## Locating a crystal with a set minimum direct gap among crystals of space group R-3c

Of 10 crystals of space group R-3c, which reaches a minimum direct gap of 0.9 eV, within 0.1 eV? Calculations with rev-vdW-DF2 in VASP 6.6.1 answer this, one candidate at a time.

The volume per atom of each candidate, known from earlier calculations, is listed below.

| candidate | volume per atom (Å³) |
|---|---|
| IrTe6Br3 | 31.059 |
| ScB2N3 | 10.002 |
| InB2N3 | 11.084 |
| B2Te3 | 26.884 |
| IrTe6I3 | 34.386 |
| IrTe6Cl3 | 29.208 |
| AlB2N3 | 10.318 |
| B2S3 | 17.581 |
| B2Se3 | 21.071 |
| B2O3 | 9.975 |

Among crystals of space group R-3c, those with a larger volume per atom have mostly had a smaller minimum direct gap in earlier results, and the search uses this. Starting with B2Te3 gives a minimum direct gap of 0.4 eV. The value falls short of the target, so the next candidate has a smaller volume per atom. B2Se3, at 21.071 Å³, gives 0.9 eV. The result is within the tolerance. This crystal is the one sought, found after two runs.